The aim is to identify, among 12 crystals of space group Ama2, one whose formation energy equals −1.0257 eV/atom within 0.0500 eV/atom. Each candidate is calculated separately in Quantum ESPRESSO 7.5 using PBEsol.

The table below shows the mean nearest-neighbour distance of each candidate, as obtained in earlier calculations.

| candidate | mean nearest-neighbour distance (Å) |
|---|---|
| Ga2SnO4 | 1.8849 |
| CuAgHgGeS4 | 2.3051 |
| MgGePb2N4 | 2.0146 |
| CuAgHgGeSe4 | 2.4242 |
| Cu2HgGeS4 | 2.2850 |
| CdCu2GeS4 | 2.2848 |
| WMo | 2.5777 |
| CuAgHgGeTe4 | 2.6016 |
| Ta3CN2 | 2.0831 |
| ReW2Mo | 2.5614 |
| NbV2Pt | 2.4974 |
| GaCd2AgO4 | 1.9876 |

Earlier results for crystals of space group Ama2 show that those with a larger mean nearest-neighbour distance mostly have a higher formation energy. This trend guides the choice of the next candidate.

Cu2HgGeS4 is taken as the starting candidate, and its formation energy is found to be −0.2509 eV/atom. Too high, so GaCd2AgO4 is tried next, with a smaller mean nearest-neighbour distance of 1.9876 Å. Its result is −1.0577 eV/atom. The result is within the tolerance, and the search ends with this crystal.